The question is which of 9 crystals of space group P3m1 that contain nitrogen reaches an elastic constant C44 of 158.04 GPa, within 5.00 GPa. I compute the candidates one by one with PET-OMat-S in UPET.

Earlier calculations provide the formation energy for each candidate, as follows.

| candidate | formation energy (eV/atom) |
|---|---|
| CdGeAsN | 0.12 |
| ScGa2N3 | -0.84 |
| ZrHfTi4N6 | -1.76 |
| Ga5In3N8 | -0.24 |
| Ta2W3CN4 | -0.57 |
| Zr2VCN2 | -1.28 |
| Y2ScAlIn4N8 | -0.69 |
| Al2GaAs2N | -0.28 |
| TiCoN2 | -0.75 |

In earlier results for crystals of space group P3m1 that contain nitrogen, the elastic constant C44 mostly falls as the formation energy rises, so a higher formation energy points to a lower elastic constant C44. I picked candidates on that basis.

My first calculation is for ZrHfTi4N6 and gives 167.13 GPa.

That is too high, so I take a crystal with a higher formation energy next: Zr2VCN2, with -1.28 eV/atom. It gives 159.69 GPa.

This is the crystal I was looking for.